**Screening crystals that contain lithium for a chosen value of the mean nearest-neighbour distance**

We have 12 crystals that contain lithium and want one with a mean nearest-neighbour distance of 1.8104 Å, give or take 0.0400 Å. The mean nearest-neighbour distance is obtained from PET-OMat-S calculations in UPET 0.3.1, for one candidate after another. The candidates and their known mean atomic masses are as follows.

| candidate | structure | mean atomic mass (u) |
|---|---|---|
| LiAg2 | P-3m1 | 74.2 |
| NaLi2Hg | Heusler | 59.4 |
| Li6TeC | P-6m2 | 22.7 |
| Li2Al2SiGe3O12 | P1 | 25.3 |
| CsLiZnF4 | P4/mmm | 40.2 |
| LiRhO2 | R-3m | 35.5 |
| Li2MnSiO4 | I-42m | 20.1 |
| Li2CdGe | Heusler | 49.7 |
| LiPdPt3 | R3m | 139.7 |
| Li2CdSnSe4 | I-42m | 70.1 |
| Li2Sc2Sn | P4/mbm | 44.5 |
| Li2NbVO6 | R3 | 25.4 |

The choice is guided by what earlier results show for crystals that contain lithium, namely that a higher mean atomic mass mostly comes with a larger mean nearest-neighbour distance.

1. We start with Li2CdSnSe4, whose mean nearest-neighbour distance comes out as 2.5755 Å.
2. The value exceeds the target, so we turn to a crystal with a lower mean atomic mass. For Li2MnSiO4, at 20.1 u, the result is 1.7937 Å.

That matches 1.8104 Å within the tolerance, so this crystal is the one sought, found after two runs.